Al3InN4 (P3m1): locating the pressure that yields a chosen density

For Al3InN4 (P3m1), the pressure is sought at which the density equals 4.59 g/cm³ to within 0.01 g/cm³. The density is calculated with PBEsol using the unnamed code. Calculations could be carried out only at the following settings: 0, 2, 4, 6 and 8 GPa.

The series began at 0 GPa, with a result of 4.49 g/cm³. It is known that pressure raises the density. As the present value is too low, the search moved to 2 GPa, which gave 4.54 g/cm³.

The last two results, joined by a straight line, indicate roughly 4.0 GPa. At 4 GPa, the closest setting, the result was 4.59 g/cm³. This result falls within the accepted tolerance around the target of 4.59 g/cm³. No further setting was tested.